## Adjustment of the pressure for a chosen minimum direct gap of La2BeSb2Te (P-6m2)

This section determines the pressure at which La2BeSb2Te (P-6m2) has a minimum direct gap of 0.90 eV, to within 0.04 eV, using r2SCAN calculations in VASP. Only a fixed set of settings could be run, namely 0, 1.5, 3 and 6 GPa.

The starting point was 0 GPa, where the value came out as 1.20 eV. At the extreme setting used first, the result came out too high. This left settings on one side only, and the following run, at 3 GPa, gave 1.00 eV. The last step went the right way but not far enough, so I continued to 6 GPa, which gave 0.79 eV. This search found no suitable setting. For the neighbouring settings 3 GPa and 6 GPa, the results lie on either side of 0.90 eV, each outside the tolerance. I take 3 GPa, at 1.00 eV, as the closest, and linear interpolation suggests about 4.4 GPa.